At which pressure would the Fermi velocity of InCu2Ag (F-43m) come to 13.069 ×10⁵ m/s, within 0.010 ×10⁵ m/s? We answered this with WC runs in SIESTA 5.4.2. Only the settings 0, 2, 4, 6 and 8 GPa were accessible to the calculations.

We started at 0 GPa, which gave 13.001 ×10⁵ m/s.

With the first run at one end of the range and its value too low, the remaining settings all lay on one side. We ran 2 GPa next and obtained 13.075 ×10⁵ m/s.

This was within the tolerance, and the search ended after two runs.